The volume per atom of ZnO (wurtzite) depends on the biaxial strain in the (0001) plane. Target: 11.45 Å³, tolerance 0.03 Å³. Each run is a PET-MAD-S 1.6 calculation in UPET 0.3.1. Runs are possible at -3, -1.5, 0, +1.5 and +3 % only.

First run, at 0 %: 11.80 Å³. Current result: too high. From physics, stretching a crystal usually gives it more volume. So the search moves to -3 %. Result: 11.44 Å³. This falls within the tolerance, and the search is done.